We want to find the biaxial strain in the (001) plane at which the band gap of CdTe (zinc blende) comes to 0.881 eV, to within 0.010 eV, using SCAN calculations in GPAW 26.7.0. The setup allows runs at 0, +1, +2 and +3 % only, and nothing in between.

The first run, at 0 %, gives 1.013 eV. The first run already used the setting at the end of the range, and its value came out too high. Only settings on one side remain, so the next run used +1 %, which gave 0.941 eV. Taking a straight line through the last two runs, we expect the target near +1.8 %. The run at +2 %, the nearest setting available, gives 0.879 eV. That meets the target of 0.881 eV within the tolerance, which ends the search after three runs.